Here we search for a change in volume per atom of 1.10 %, within 0.08 %, among 11 cadmium-doped crystals. Candidates are calculated one at a time with HSE06 in the unnamed code. For each candidate, the distance to the site's neighbours is known from earlier calculations, as shown in the table.

```
candidate  crystal structure                      defect  mean distance to neighbours (Å)
AlPd                   P2_13  Cd-doped, cell of 32 atoms                            2.723
Ti2InN              P6_3/mmc  Cd-doped, cell of 32 atoms                            3.018
Mg3Sc2Ru              P4/mmm  Cd-doped, cell of 54 atoms                            3.140
Sc6In2O                Fm-3m  Cd-doped, cell of 36 atoms                            3.178
CuPd               CsCl type  Cd-doped, cell of 32 atoms                            2.679
ZnGa2O4               spinel  Cd-doped, cell of 56 atoms                            2.112
ZnGa2S4                P-42m  Cd-doped, cell of 28 atoms                            2.510
Ga2S3                   P6_1  Cd-doped, cell of 30 atoms                            2.537
Sc3InN                 Pm-3m  Cd-doped, cell of 35 atoms                            3.138
Ti2O3                   R-3c  Cd-doped, cell of 40 atoms                            2.258
Zn3P2               P4_2/nmc  Cd-doped, cell of 40 atoms                            2.598
```

To choose the next candidate, we use a trend seen in earlier results for cadmium-doped crystals: those with a larger distance to the site's neighbours mostly have a smaller change in volume per atom.

We start with Cd-doped Mg3Sc2Ru. Its change in volume per atom is -0.43 %. Since we are below the target, we move to a smaller distance to the site's neighbours and try Cd-doped ZnGa2S4, with a distance to the site's neighbours of 2.510 Å. This gives 2.16 %. Fitting a straight line through the last two results, the target lies near a distance to the site's neighbours of 2.768 Å. So we try Cd-doped AlPd, with a distance to the site's neighbours of 2.723 Å, and obtain 1.53 %. The value is too high, so we choose Cd-doped Ti2InN, which has a larger distance to the site's neighbours of 3.018 Å. The calculation gives 0.28 %. The search ends here without a hit. The rule that guided it, combined with what we computed, points to a distance to the site's neighbours somewhere from 2.723 Å to 3.018 Å. There is no untried candidate in that interval, so we stop. For the record, the closest result was the one for Cd-doped AlPd, at 1.53 %.